This page records a search for the strain along [11-20] under uniaxial stress that gives AgGaS2 (P3m1) a transverse strain of 2.985 %, within 0.200 %. All runs were made with HSE06 in the unnamed plane-wave code. Runs can be performed at the following settings only: -3, -1.5, +1.5 and +3 %.

A starting run at +1.5 % yields -0.493 %.

It is known that a crystal that is stretched in one direction usually shrinks across it. With the current value too low, the search was therefore moved to -1.5 %, which gave 3.063 %. This result is accepted, as it falls within the tolerance of the target. The search required two runs.